The aim is to find the strain along [0001] under uniaxial stress at which LuScO3 (R3m) has a density of 6.850 g/cm³, within 0.007 g/cm³. Method: PBEsol in VASP. The search is limited to -1.5, 0, +1.5 and +3 %, as runs at other settings are not possible.

The first run, at -1.5 %, gives 7.004 g/cm³.

The value so far is too high. Since stretching a crystal usually lowers its density, the next setting is +1.5 %. It gives 6.909 g/cm³.

The last two results, joined by a straight line, hit the target at about +3.4 %. A run at +3 %, the nearest setting, gives 6.855 g/cm³.

The result lies within the tolerance, so no further run is needed.

For reference, the runs above are listed here in the order they were done.

| strain (%) | density (g/cm³) |
|---|---|
| -1.5 | 7.004 |
| 1.5 | 6.909 |
| 3 | 6.855 |